# Adjusting the biaxial strain in the (0001) plane to reach a set Fermi velocity in ZrWC2 (P-6m2)

To establish the biaxial strain in the (0001) plane that gives ZrWC2 (P-6m2) a Fermi velocity of 3.03 ×10⁵ m/s (tolerance 0.02 ×10⁵ m/s), a series of PBEsol calculations was performed with the unnamed plane-wave code. Runs are available at -2, -1, 0, +1 and +2 % and at no other settings.

We began at 0 %, which yielded 3.10 ×10⁵ m/s. The value is too high, and one point alone does not indicate the direction of the trend. A second run at +1 % gave 3.02 ×10⁵ m/s. With this value inside the tolerance, the search was concluded.